A bulk modulus of 85.46 GPa, to within 6.00 GPa, is sought among 13 crystals that contain aluminium. Each candidate in turn is calculated with PET-OMAD-S in UPET.

For each candidate, the formation energy is already known from previous calculations and is tabulated below.

```
candidate,formation energy (eV/atom)
AlGa2InSb2As2 (Pm),-0.1986
Al2In3P5 (I-4m2),-0.3348
YSc2AlN4 (P2/m),-1.6873
YAl2GaN4 (C2/m),-1.0689
ScAlInAs3 (Imm2),-0.4535
AlP (zinc blende),-0.5693
Al2InAsP2 (I-4m2),-0.3930
Al2GaInSb3As (Pm),-0.1382
Al2GaInSb2As2 (Fmm2),-0.1975
Al5Ga2Sb2As5 (R3m),-0.3169
AlGa2In3P6 (Cm),-0.3032
AlIn4P5 (I-4),-0.2745
NbAl3 (I4/mmm),-0.4171
```

Earlier results for crystals that contain aluminium show that those with a higher formation energy mostly have a lower bulk modulus. This trend, which holds for crystals that contain aluminium, guides the choice of candidates. The first candidate is AlGa2InSb2As2, with a bulk modulus of 53.59 GPa. Too low, so the search moves to a lower formation energy. ScAlInAs3, at −0.4535 eV/atom, yields 60.57 GPa. This is too low, so the next candidate has a lower formation energy: AlP, with −0.5693 eV/atom. It gives 82.88 GPa. Being within the tolerance, this crystal satisfies the search, and no further candidates are examined.